### Which of the crystals with the wurtzite structure has the wanted lattice parameter c

This part records a search among 11 crystals with the wurtzite structure for a lattice parameter c of 6.7664 Å, within 0.0600 Å. Each candidate was calculated on its own with r2SCAN+D3(BJ)-ATM in the unnamed code. Here are the candidates with their mean atomic mass, which I had before the search.

```json
[
  {"candidate": "AlAs", "mean atomic mass (u)": 50.95},
  {"candidate": "CdS", "mean atomic mass (u)": 72.23},
  {"candidate": "MgS", "mean atomic mass (u)": 28.18},
  {"candidate": "GaP", "mean atomic mass (u)": 50.35},
  {"candidate": "ZnO", "mean atomic mass (u)": 40.69},
  {"candidate": "AlP", "mean atomic mass (u)": 28.98},
  {"candidate": "GaAs", "mean atomic mass (u)": 72.32},
  {"candidate": "GaN", "mean atomic mass (u)": 41.87},
  {"candidate": "AlN", "mean atomic mass (u)": 20.49},
  {"candidate": "InP", "mean atomic mass (u)": 72.90},
  {"candidate": "InN", "mean atomic mass (u)": 64.41}
]
```

In my earlier results for crystals with the wurtzite structure, those with a higher mean atomic mass mostly also have a larger lattice parameter c. I used this to guide the choice, but only within crystals with the wurtzite structure. First I calculated GaN and got 5.1727 Å. Too low. I picked InP next, with a higher mean atomic mass of 72.90 u, and obtained 6.8206 Å. Since this result is within the tolerance, I stopped here. This is the crystal the search was for.